### Search over strain along [001] under uniaxial stress for a target mean nearest-neighbour distance in AlCu2Sb (Pmn2_1)

At which strain along [001] under uniaxial stress does the mean nearest-neighbour distance of AlCu2Sb (Pmn2_1) reach 2.54 Å, within 0.01 Å? Calculations with PBE in VASP answer this question. Calculations can only be run at -1.5, 0, +1.5 and +3 %.

The first run, at 0 %, gives 2.56 Å.

Because stretching a crystal usually moves its atoms apart, a value that is too high calls for a move toward -1.5 %. The run there gives 2.54 Å. With this, the search is complete after two runs.